**Share of Sb replaced by As needed for a target volume per atom in Al3GaSb4 (P-43m)**

At which share of Sb replaced by As does Al3GaSb4 (P-43m) have a volume per atom of 27.322 Å³, within 0.300 Å³? To be answered by PBEsol calculations in VASP. Runs are available only at 0, 25, 50, 75 and 100 %.

At 0 %: 29.152 Å³. Result of the first run is above the target. That run already sat at the limit of the range, so the search can only move one way. 50 % gives 25.899 Å³. A line through the last two results gives about 28 %. Nearest setting is 25 %, result 27.493 Å³. The result is close enough to 27.322 Å³. Search ends.

Summary of all runs above, oldest first:

```
share replaced (%)  volume per atom (Å³)
0                                 29.152
50                                25.899
25                                27.493
```